The aim of this search is to find which of 11 crystals of space group R-3 has a minimum direct gap of 4.6 eV, within 0.1 eV. The minimum direct gap is calculated for one candidate at a time with LDA in GPAW. The structures used here were relaxed beforehand with r2SCAN.

For all candidates the mean atomic mass is available in advance. The values are as follows.

\begin{tabular}{lr}
\hline
candidate & mean atomic mass (u) \\
\hline
TiZnF6 & 28 \\
TiZnCl6 & 41 \\
RbAsF6 & 34 \\
Li2MoGeO6 & 28 \\
AlInS3 & 48 \\
AgPO3 & 37 \\
Na2MgC2O6 & 17 \\
Lu4Ti3O12 & 54 \\
TiZnBr6 & 74 \\
CdTiO3 & 42 \\
Ag2WSnO6 & 61 \\
\hline
\end{tabular}

Within crystals of space group R-3, earlier results suggest that the minimum direct gap is mostly smaller where the mean atomic mass is higher. The candidates are chosen with this in mind.

The first candidate is AlInS3, whose minimum direct gap comes out as 1.4 eV. Since the value falls short of the target, the next candidate was chosen with a lower mean atomic mass. This is Na2MgC2O6, at 17 u, and the result was 4.5 eV. As this agrees with the target of 4.6 eV, the crystal in question is the one sought, found after two runs.